The question is at which pressure the lattice parameter b of SiS2 (Ibam) reaches 9.0152 Å, within 0.0800 Å. Calculations with PBE+D3(BJ) in VASP 6.6.1 answer it. Values can be obtained at 0, 2, 4 and 8 GPa, but not in between.

Starting at 0 GPa, the value is 9.5448 Å.

The result so far is too high. Since pressure usually shortens the lattice parameters, the next setting is 2 GPa. It gives 9.0138 Å. The result is close enough to the target. The search took two runs.